This brief records a search for the biaxial strain in the (001) plane that brings the minimum direct gap of HfSnO4 (Cmmm) to 2.15 eV, to within 0.02 eV, using PBEsol as implemented in VASP 6.6.1. Results can be obtained at 0, +1, +2 and +3 %. Intermediate or additional settings are not available.

The first run, at 0 %, gives 2.29 eV. An extreme setting was used for the first run, and the resulting value exceeded the target. The remaining settings all lie on one side of it. Of these, +1 % came next and gave 2.21 eV.

The straight line through the previous two results meets the target at about +1.8 %. Taking the nearest available setting, +2 %, the value obtained is 2.12 eV. Between +1 % and +2 %, two neighbouring settings, the result passes through the target of 2.15 eV. Neither setting, however, gives a value within the tolerance, so the search finds no match. The nearest value is 2.12 eV, obtained with +2 %. Interpolating linearly gives an estimate of about +1.7 % for the target.